In this exercise, we search 10 crystals of space group I-42m that contain selenium for one with a bulk modulus of 52 GPa, to within 1 GPa. Each candidate is calculated separately with PET-MAD-S 1.6 in UPET. The following table shows the mean nearest-neighbour distance for all candidates, known from earlier calculations.

```json
[
  {"candidate": "TiZnCu2Se4", "mean nearest-neighbour distance (Å)": 2.42},
  {"candidate": "Ga4GeSb2Se", "mean nearest-neighbour distance (Å)": 2.51},
  {"candidate": "BeAg2SnSe4", "mean nearest-neighbour distance (Å)": 2.40},
  {"candidate": "Cu2AgAsSe4", "mean nearest-neighbour distance (Å)": 2.43},
  {"candidate": "TiAg4Se4", "mean nearest-neighbour distance (Å)": 2.54},
  {"candidate": "Hg4Te3Se", "mean nearest-neighbour distance (Å)": 2.76},
  {"candidate": "Mg2InAgSe4", "mean nearest-neighbour distance (Å)": 2.59},
  {"candidate": "Zn4Te3Se", "mean nearest-neighbour distance (Å)": 2.54},
  {"candidate": "Mg4TeSe2S", "mean nearest-neighbour distance (Å)": 2.54},
  {"candidate": "Zn2AlAgSe4", "mean nearest-neighbour distance (Å)": 2.44}
]
```

For crystals of space group I-42m that contain selenium, a larger mean nearest-neighbour distance mostly goes with a lower bulk modulus, according to earlier results. This helps us decide which candidate to try.

1. For Zn2AlAgSe4, our first candidate, the calculation gives 58 GPa.
2. Too high. Next is Ga4GeSb2Se, whose mean nearest-neighbour distance is larger, at 2.51 Å. Its result is 52 GPa.

This lies within the tolerance of the target, so we have found our crystal.